**Target mean nearest-neighbour distance of LaTaN2O (Fmmm): scan in strain along [010] under uniaxial stress**

This section finds the strain along [010] under uniaxial stress giving LaTaN2O (Fmmm) a mean nearest-neighbour distance of 2.1339 Å, within 0.0008 Å, using PBEsol calculations in VASP. No runs are provided outside the set -2, -1, 0, +1 and +2 %.

The search starts at 0 %, which gives 2.1368 Å. -2 % is chosen next. The value so far is too high, and stretching a crystal usually moves its atoms apart. The run with -2 % gives 2.1313 Å. Fitting a straight line to the last two results puts the target near -1.1 %. The run at -1 %, the closest available setting, gives 2.1354 Å. Result: no setting within the tolerance. Neighbouring settings -2 % and -1 % give values on either side of 2.1339 Å. The nearer one is -1 %, at 2.1354 Å. Interpolating linearly, 2.1339 Å would be reached at about -1.4 %.